# Finding the strain along [010] under uniaxial stress that gives Al2GaSb3 (Imm2) a chosen mean nearest-neighbour distance

This example asks at which strain along [010] under uniaxial stress the mean nearest-neighbour distance of Al2GaSb3 (Imm2) equals 2.6594 Å, to within 0.0004 Å. We answer it by calculations in VASP 6.6.1 with PBEsol. Calculations are available only at the following settings: 0, +0.75, +1.5 and +2.25 %.

Our starting point is 0 %, which gives 2.6563 Å. The value so far is too low. Since stretching a crystal usually moves its atoms apart, the next setting should lie on the side this indicates, so we try +0.75 %. It gives 2.6596 Å. The search therefore ends after two runs, since the result is within the tolerance. For exactly 2.6594 Å, interpolation between the runs gives about +0.705 %.